## Screening point defects in crystals that contain germanium for a target maximum gap near the Fermi level

Among 15 point defects in crystals that contain germanium, I'm looking for one whose maximum gap near the Fermi level comes to 1.64 eV, within 0.10 eV. Method: PBE in the unnamed plane-wave code, one candidate per run. Here is the distance to the site's neighbours for each candidate, taken from earlier calculations.

| candidate | crystal structure | defect | mean distance to neighbours (Å) |
|---|---|---|---|
| Si3Ge5 | P3m1 | Bi-doped, cell of 72 atoms | 2.6979 |
| Si3Ge2 | C2/m | In-doped, cell of 40 atoms | 2.5763 |
| LaYGeO5 | Pc | As-doped, cell of 32 atoms | 2.3038 |
| Ge3N4 | Fd-3m | S-doped, cell of 28 atoms | 2.3389 |
| MgZnSiGeO6 | R3 | Cd-doped, cell of 40 atoms | 2.2647 |
| MgGeO3 | R-3 | Ga-doped, cell of 40 atoms | 2.1080 |
| ScInSiGeO7 | P1 | N-doped, cell of 33 atoms | 1.8247 |
| Ge4Te3S | Cm | 4.17% Ga | 2.5430 |
| SiGeO4 | P2_1/c | 16.7% Sb | 2.0414 |
| Zn2SiGeAs4 | I-4 | In-doped, cell of 32 atoms | 2.6200 |
| Si5GeC4 | I-4 | Sn-doped, cell of 40 atoms | 2.1823 |
| GeC | wurtzite | P-doped, cell of 48 atoms | 1.8488 |
| Si3GeO8 | Cmmm | Al-doped, cell of 48 atoms | 1.8871 |
| Zn2GeSnN4 | Pc | Ga-doped, cell of 32 atoms | 1.9576 |
| Si2Ge | Cm | Ga-doped, cell of 24 atoms | 2.4282 |

Guide for the choice: in earlier results for point defects in crystals that contain germanium, those with a larger distance to the site's neighbours mostly have a smaller maximum gap near the Fermi level. Candidate 1 is Ge4Te3S with 4.17% Ga, with a maximum gap near the Fermi level of 0.26 eV. That's too low, so next is a crystal with a smaller distance to the site's neighbours: Sn-doped Si5GeC4, at 2.1823 Å. It gives 0.94 eV. The result is below the target, so the next candidate should have a smaller distance to the site's neighbours. SiGeO4 with 16.7% Sb has 2.0414 Å and comes out at 1.64 eV. So this crystal is the one, and no further candidates need checking.